This section finds the biaxial strain in the (001) plane at which ScIn2Cu3O6 (C2/m) has a volume per atom of 13.124 Å³, within 0.030 Å³. The runs use PBEsol in VASP. The calculations cover only the settings -1.2, 0, +1.2 and +2.4 %.

The first run, at +2.4 %, gives 13.790 Å³. So far the value is too high. It is known that stretching a crystal usually gives it more volume. The search therefore moves to +1.2 %, which gives 13.573 Å³. A linear estimate from the last two runs puts the target near −1.3 %. The closest available setting is −1.2 %, which gives 13.137 Å³. That is within the tolerance, so no further run is needed.